**Choosing the share of As replaced by Sb for a target lattice parameter c in CdSiAs2 (I-42d)**

We want to know at what share of As replaced by Sb the lattice parameter c of CdSiAs2 (I-42d) comes to 11.391 Å, give or take 0.060 Å. To find out, we run PBEsol in VASP. The settings we are able to run are 0, 25, 50, 75 and 100 %, and no others.

Starting at 25 %, we obtain 11.224 Å. Since the value is too low and one run gives no direction, we try 50 % next, which gives 11.515 Å. Between 25 % and 50 % there is no further setting to try, and neither of them lands within the tolerance of the target. Of the two, 50 % comes closest with 11.515 Å. If we draw a straight line between the results, 11.391 Å is reached at about 39 %.